Out of 10 crystals of space group Pnma, which has a minimum direct gap of 1.203 eV, within 0.100 eV? I computed candidates one after another with r2SCAN+rVV10 in the unnamed code.

Previous calculations provide the mean nearest-neighbour distance for each candidate, listed below.

| candidate | mean nearest-neighbour distance (Å) |
|---|---|
| Se2C | 1.69 |
| SnSeO4 | 1.74 |
| GeTe | 2.83 |
| ZnGeO3 | 1.91 |
| MoO3 | 1.76 |
| Sr3SiO | 2.67 |
| Sc2Se3 | 2.74 |
| GeSe | 2.56 |
| AsPO4 | 1.58 |
| CuSbS2 | 2.32 |

For crystals of space group Pnma, previous calculations show mean nearest-neighbour distance and minimum direct gap mostly moving in opposite directions: a larger mean nearest-neighbour distance, a smaller minimum direct gap. The choice follows from that.

Starting with GeTe: 0.395 eV. Fell short. Next, GeSe, whose mean nearest-neighbour distance is smaller at 2.56 Å, gives 1.021 eV. As the value fell short of the target, CuSbS2, whose mean nearest-neighbour distance is smaller at 2.32 Å, was calculated next and gave 1.042 eV. Too low. A smaller mean nearest-neighbour distance should help, so the next candidate is ZnGeO3, with a mean nearest-neighbour distance of 1.91 Å. It gives 2.823 eV. The search stops here with no candidate found. Both the data so far and the guiding rule point to a mean nearest-neighbour distance between 1.91 Å and 2.32 Å. No untried crystal has one in that range. The closest after four runs was the value for CuSbS2, 1.042 eV.